Using the share of N replaced by C to reach a target lattice parameter c for Sc3InN4 (I4/mmm)

Using r2SCAN in VASP 6.6.1, we will search for the share of N replaced by C at which the lattice parameter c of Sc3InN4 (I4/mmm) comes to 9.213 Å, allowing a deviation of 0.007 Å. You cannot pick any value you like here. Runs are possible at 0, 6.25, 12.5 and 25 %, and at no other settings.

To begin, a run at 6.25 % yields 9.197 Å. Since the result is too low and a single run cannot show the direction, we try 0 % next, which gives 9.123 Å. Wrong direction this time, so we go to the other side, to 12.5 %. The result is 9.234 Å. Since 6.25 % and 12.5 % are neighbouring settings and their results lie on opposite sides of 9.213 Å, there is nothing in between to try, and neither result is within the tolerance. The best we can report is 6.25 %, with 9.197 Å. Linear interpolation between the two gives about 9.0 % as the point where the target would be reached.